This entry searches 16 crystals that contain oxygen for a density of 6.67 g/cm³ within 0.20 g/cm³. Each candidate is calculated in turn with r2SCAN in the unnamed code.

Candidates listed with their known mean atomic mass:

```
candidate    structure  mean atomic mass (u)
Sr2FeCuSO3      P4/nmm                 46.84
TlCuO2            R-3m                 74.98
AlBiO3            R-3c                 56.79
Zr2TiO6           Immm                 36.26
TiO2          I4_1/amd                 26.62
BaNaLaTeO6       F-43m                 52.28
BaPd4O8           R-3m                 53.15
TiVO4       P2_12_12_1                 27.13
AlAsO4             I-4                 27.65
GeO2          P4_32_12                 34.88
Ba2NbInO6       P4/mmm                 57.84
NaCuRe2O8          I-4                 48.91
NaTaO3             R3c                 50.39
Zr2HfTiO8          I-4                 44.73
NaO           P4_2/mmc                 19.49
WMoO4               Pc                 57.30
```

In earlier results for crystals that contain oxygen, those whose mean atomic mass is higher mostly have a higher density. The selection follows this rule, restricted to crystals that contain oxygen.

First candidate: AlBiO3, giving 8.77 g/cm³. The next candidate, Zr2HfTiO8, has a lower mean atomic mass of 44.73 u and gives 6.74 g/cm³. This crystal is the one that was looked for. No further candidates are checked.